## Determination of the biaxial strain in the (0001) plane at which MgZnO2 (R-3m) attains a specified mean nearest-neighbour distance

Calculations with PBEsol, carried out in VASP, were used to determine the biaxial strain in the (0001) plane at which the mean nearest-neighbour distance of MgZnO2 (R-3m) equals 2.1114 Å within 0.0030 Å. Results exist for the settings -2.4, -1.2, 0, +1.2 and +2.4 % only. Intermediate settings were not computed.

A first calculation at -2.4 % gives 2.0861 Å. As stretching a crystal usually moves its atoms apart, and the value obtained so far was too low, the search continued with 0 %. The result was 2.1112 Å. The result is close enough to 2.1114 Å, so no further runs are needed. The search took two runs.